Searching among crystals of space group I-4m2 for a wanted effective electron mass

Here we search 8 crystals of space group I-4m2 for one with an effective electron mass of 1.86 mₑ, with a tolerance of 0.07 mₑ. Each step is an r2SCAN calculation in VASP 6.6.1 for a single candidate.

The following table collects the band gap of each candidate from earlier calculations.

| candidate | band gap (eV) |
|---|---|
| NaLiBi2Te4 | 0.563 |
| YTaSiGeO8 | 3.899 |
| Zn3TeS2 | 1.670 |
| Pb4TeSeS2 | 0.430 |
| Zn2BeSeS2 | 2.967 |
| Mg5Te4S | 2.788 |
| CaMgNF | 1.309 |
| NbAlSiGeO8 | 3.786 |

Earlier results for crystals of space group I-4m2 show that those with a larger band gap mostly have a larger effective electron mass. We can use this to guide our choice.

We start with Pb4TeSeS2. The calculation gives 0.17 mₑ.

Too low. The next candidate should have a larger band gap, so we take Zn2BeSeS2, at 2.967 eV, and get 0.21 mₑ.

Since the value falls short, we look for a larger band gap. YTaSiGeO8 has 3.899 eV, and its result is 1.90 mₑ.

This lies within the tolerance, so the search ends with this crystal.